For NbCoSn (half-Heusler), the biaxial strain in the (001) plane giving a strain normal to the plane of 0.98 %, to within 0.09 %, was sought through a series of calculations with PET-OMat-S+D3(BJ) in UPET. Only the settings -1.5, -0.75, +0.75 and +1.5 % were open to calculation.

A first calculation at +1.5 % yielded -0.89 %. The value so far was too low. Since a crystal that is stretched in a plane usually gets thinner across it, the next run used -0.75 %, which gave 0.47 %. A linear estimate from the last two runs gave about -1.59 %, and the calculation was therefore made at -1.5 %, the nearest setting, yielding 0.96 %. This lay within the tolerance, and no further settings were tried.

Each of the runs described above appears in the table below, in the order in which it was made.

```
strain (%),normal strain (%)
1.5,-0.89
-0.75,0.47
-1.5,0.96
```